The aim is to find, among 9 films that contain tellurium, one with an ionisation energy of 4.88 eV, within 0.02 eV. Candidates are calculated one by one with PBEsol in GPAW. Earlier calculations provide these band gaps for the candidates:

```
candidate         crystal structure                     film  band gap (eV)
Ge2SnPb3Te6(110)                  –  10 Å, Ge at the surface          0.363
LiAuTe4(010)                   P2/c                    4.4 Å          0.876
SnPbTeS(11-20)                  R3m                    4.3 Å          1.180
LiTeH(110)                   Pmc2_1                    7.4 Å          2.651
ZnCd2Te3(010)                  Imm2                    6.7 Å          1.522
Ag2GeTeS2(010)                 Imm2                   11.9 Å          0.150
Hg3Te2Se(11-20)                P3m1                    9.1 Å          0.629
MgZnTe2(11-20)                 P3m1                    8.8 Å          2.247
ZnCd2Te2Se(010)                Imm2                    6.6 Å          1.151
```

Among films that contain tellurium, earlier results link a larger band gap to a higher ionisation energy in most cases. The search uses this.

1. Candidate one is LiTeH(110), at 5.13 eV.
2. A smaller band gap should lower the result, so MgZnTe2(11-20) (2.247 eV) follows and gives 5.63 eV.
3. For MgZnTe2(11-20), the result moved away from the target. The band gap is only a rough guide, and another candidate comes next. Since the result lies above the target, Ag2GeTeS2(010) comes next, with a smaller band gap of 0.150 eV. Its value is 4.88 eV.

That matches the target of 4.88 eV, so this is the crystal sought. The search ends after three runs.